For Y2C3N6 (C2/m), I searched for the biaxial strain in the (001) plane that gives an in-plane stress of −4.640 GPa within 0.400 GPa, using calculations with LC-ωPBE in the unnamed code. The settings available to me were -2.4, -1.2, +1.2 and +2.4 %, and no others.

My first run, at +1.2 %, gave 2.035 GPa.

Because more stretching needs more tensile stress, and my value was too high, I tried −2.4 % next and obtained −4.655 GPa.

That is close enough to the target of −4.640 GPa, and the search ended after two runs.